**Selecting a crystal by phonon-limited resistivity at 300 K from crystals that contain aluminium**

Of 9 crystals that contain aluminium, one is sought whose phonon-limited resistivity at 300 K comes to 7 μΩ cm, within 1 μΩ cm. Each candidate is calculated in turn with PBEsol in the unnamed code.

The table gives the Drude plasma energy of the candidates, known from earlier calculations.

| candidate | structure | Drude plasma energy (eV) |
|---|---|---|
| Al3NiRu2 | P-3m1 | 5.01 |
| Al3Os2 | I4/mmm | 4.42 |
| Ti3AlRu2 | P4/mmm | 2.80 |
| AlAg | Pmmn | 6.48 |
| TaAl2Ru3 | P4/mmm | 4.90 |
| AlGaIr2 | P4/mmm | 4.70 |
| Al3Cu | I4/mmm | 10.44 |
| AlRu2Si | P4/mmm | 6.55 |
| Hf2Al3Rh | R-3m | 3.79 |

For crystals that contain aluminium, earlier results link a higher Drude plasma energy to a lower phonon-limited resistivity at 300 K in most cases. The choice of the next candidate follows this trend.

Starting with Al3Cu, the result is 5 μΩ cm. Since the value lies below the target, AlRu2Si is chosen next for its lower Drude plasma energy of 6.55 eV. It yields 7 μΩ cm. Its result meets the target of 7 μΩ cm within the tolerance, and the search among the crystals ends.